Aim: a crystal among 11 crystals of space group Amm2 with an effective hole mass of 0.702 mₑ, within 0.060 mₑ. Method: PBE in GPAW 26.7.0, one candidate at a time. Known values of the minimum direct gap, from earlier calculations, for each candidate:

| candidate | minimum direct gap (eV) |
|---|---|
| Y4ZrHfO10 | 4.5 |
| PbTiO3 | 2.6 |
| KTi2BiO6 | 3.0 |
| MgCd3Se4 | 0.9 |
| NaScZr2O6 | 3.7 |
| TaPb2BiO6 | 2.0 |
| BaB2C6 | 0.6 |
| ZrHfPb2O6 | 2.9 |
| KScZr2O6 | 3.7 |
| KLaZr2O6 | 3.6 |
| Na4Au2SbAs | 0.4 |

Guide for the search: among crystals of space group Amm2, earlier results show that a larger minimum direct gap mostly comes with a larger effective hole mass.

I begin with BaB2C6 and obtain an effective hole mass of 0.279 mₑ. The last value is too low. I continue with MgCd3Se4, whose minimum direct gap of 0.9 eV is larger, and get 0.257 mₑ. With MgCd3Se4, the value moved away from the target. This shows that the minimum direct gap is not the only thing that counts. I continue. With the result below the target, I go to a larger minimum direct gap and calculate TaPb2BiO6 (2.0 eV). It gives 0.683 mₑ. That matches the target of 0.702 mₑ within the tolerance, and I stop after three runs.